Goal: which of 12 crystals that contain silicon has a density of 4.174 g/cm³, within 0.200 g/cm³? Density calculated one candidate at a time, with PBE in VASP 6.6.1. Mean atomic mass is already known for every candidate. Listed below.

| candidate | mean atomic mass (u) |
|---|---|
| AlCuSi2N4 (I-4) | 25.3 |
| SiGeO4 (Cmmm) | 27.5 |
| HgSiSb2 (R3m) | 118.0 |
| CoNiRu2Si8 (R3m) | 45.4 |
| SrZrPd4Si4 (P4mm) | 71.7 |
| HgPdSi2 (Cmcm) | 90.8 |
| Ti2Si2SN4O (Cm) | 25.6 |
| SiPb (NiAs type) | 117.6 |
| PdPtSiGe (Pmn2_1) | 100.6 |
| SiCO4 (P2_1) | 17.3 |
| Ti3Ni3Si2Ge (P-6) | 49.8 |
| SiO2 (C222_1) | 20.0 |

We pick using a trend seen before in crystals that contain silicon. Those with a higher mean atomic mass mostly have a higher density. The trend is not assumed beyond crystals that contain silicon.

First candidate: SiGeO4. Density: 5.141 g/cm³.

Too high. Next comes SiO2, whose mean atomic mass is lower at 20.0 u. Its result is 2.111 g/cm³.

Linear estimate: mean atomic mass near 25.1 u. Nearest remaining candidate is AlCuSi2N4, at 25.3 u. Got 4.199 g/cm³.

This is the crystal we were looking for. The search ends.